Using VASP 6.6.1 with PBEsol, several runs were made to find the share of As replaced by Sb at which AlTlAsP (P3m1) has a mean nearest-neighbour distance of 2.4997 Å, allowing a difference of 0.0040 Å. No settings other than 0, 25, 50, 75 and 100 % can be used in the calculations.

The search starts at 50 %, where the result is 2.5286 Å. This is higher than the target. To see which direction helps, a second run is made at 75 %, with a result of 2.5464 Å. A linear estimate from the last two runs gives about 9 %. The next run is therefore made at 0 %, the nearest available setting, and gives 2.4915 Å. The results at 0 % and 50 % are on either side of the target. The next run is therefore at 25 %, between them, and gives 2.5100 Å. The search ends without a match. The results for 0 % and 25 % bracket the target of 2.4997 Å, but both are outside the tolerance, and there is no setting between them. The nearest result is 2.4915 Å, from 0 %. Drawing a straight line between the two results gives an estimate of about 11 % for the target.